## A search by elastic constant C11 among crystals that contain yttrium

We search 10 crystals that contain yttrium for one whose elastic constant C11 equals 81.66 GPa within 5.00 GPa. Each candidate in turn gets a calculation with r2SCAN in VASP. Earlier calculations give the volume per atom of each candidate, as the following table lists.

```
candidate     structure  volume per atom (Å³)
YPtSb      half-Heusler                  23.8
YSe           rock salt                  23.9
YBiO3             P-3m1                  14.5
YBr3          ReO3 type                  43.0
YSb           rock salt                  30.0
Ba2YBiO6          Fm-3m                  16.0
YF3           ReO3 type                  20.6
YPdSb      half-Heusler                  23.7
Y2AlInN4          P-4m2                  14.9
CsYCdN2           P-4m2                  24.8
```

Earlier results for crystals that contain yttrium guide the search. In these crystals, the elastic constant C11 is mostly lower when the volume per atom is larger.

1. The search starts with Ba2YBiO6, whose elastic constant C11 comes out as 255.07 GPa.
2. This is too high, so the next candidate has a larger volume per atom: YBr3, with 43.0 Å³. It gives 82.79 GPa.

That matches the target of 81.66 GPa, and the search stops after two runs.